Choosing among crystals of space group Imm2 by their volumes per atom

The task is to find, among 11 crystals of space group Imm2, one whose volume per atom is 9.87 Å³ to within 0.70 Å³. Each candidate is calculated separately with PBE in Quantum ESPRESSO 7.5. We already know the mean atomic mass of each candidate. The values are these:

| candidate | mean atomic mass (u) |
|---|---|
| Al5AsP4 | 33 |
| Ni4S5F3 | 38 |
| HfTiCrN3 | 53 |
| In5AsP4 | 77 |
| Al3As2P | 44 |
| Al2CuAg | 56 |
| BeCo2O3 | 29 |
| ZrAu2PbSe4 | 126 |
| Ga5AsP4 | 55 |
| CoCu3Ag | 71 |
| Pb3SeS2 | 127 |

Among crystals of space group Imm2, a higher mean atomic mass mostly goes with a larger volume per atom, according to earlier results. We use this to choose the next candidate.

The search starts with In5AsP4, which gives 27.00 Å³.

This is too high, so the next candidate should have a lower mean atomic mass: BeCo2O3, with 29 u. It gives 9.68 Å³.

This crystal meets the target of 9.87 Å³ within the tolerance, so it is the one we wanted.